# Search for the pressure at which ZnF2 (rutile) reaches a set volume per atom

Using Quantum ESPRESSO with AM05, I determine at which pressure the volume per atom of ZnF2 (rutile) is 10.693 Å³, to within 0.050 Å³. My calculations are restricted to the settings 0, 3, 6, 9 and 12 GPa, so I cannot evaluate any value in between.

My first calculation is at 0 GPa, with a result of 11.738 Å³. So far the value is too high. It is known that pressure lowers the volume per atom. I therefore choose 3 GPa as the next setting and obtain 11.426 Å³. Drawing a straight line through the last two runs puts the target at roughly 10.0 GPa. I take 9 GPa, the nearest available, and get 10.924 Å³. A straight line through the last two runs reaches the target at about 11.8 GPa. The nearest available setting is 12 GPa, which gives 10.713 Å³. This is close enough to 10.693 Å³, so no further run is needed.